For Zr6MnTe2 (P-62m), the biaxial strain in the (10-10) plane is varied until the strain normal to the plane is within 0.30 % of 3.08 %. All runs use PET-OMat-S in UPET. The data set contains runs at -3, -1.5, +1.5 and +3 % and at no other settings.

At +1.5 %, the first calculation yields -1.45 %. The current value is too low. Since a crystal that is stretched in a plane usually gets thinner across it, the next setting is -1.5 %, which gives 1.49 %.

From the last two points, a straight line predicts the target at about -3.1 %. Running at -3 %, the nearest available value, gives 2.93 %. This value meets the target within the tolerance, and the search is finished after three runs.